Finding the biaxial strain in the (001) plane that gives GeO2 (rutile) a target in-plane stress

Calculations with PET-OMAD-S, done in UPET, are used to find the biaxial strain in the (001) plane at which the in-plane stress of GeO2 (rutile) comes to 2.77 GPa, within a tolerance of 0.60 GPa. For reference, the available settings are -1.6, -0.8, +0.8 and +1.6 %, and no others.

A first run is made at +1.6 %. The result is 5.19 GPa. The current value is too high. From physics, more stretching needs more tensile stress, so the search steps to -0.8 %. This gives -3.04 GPa. A linear estimate based on the two most recent runs points to about +0.89 %. Running at the nearest setting, +0.8 %, gives 2.74 GPa. The value of 2.74 GPa at +0.8 % is close enough to 2.77 GPa, so the search ends here after three runs.